We searched for the biaxial strain in the (0001) plane that brought the volume per atom of As (R-3m) to 20.862 Å³, within 0.040 Å³, using PET-OMat-S+D3(BJ) calculations performed with UPET. The grid of settings comprised -1.2, 0, +1.2 and +2.4 % only.

The first run, at +1.2 %, gave 21.435 Å³. Because stretching a crystal usually gives it more volume, and the result up to that point was too high, 0 % was chosen next. It gave 21.132 Å³. A straight line through the last two runs reached the target at about -1.1 %. The nearest available setting was -1.2 %, which gave 20.866 Å³. This was within the tolerance, and the search ended.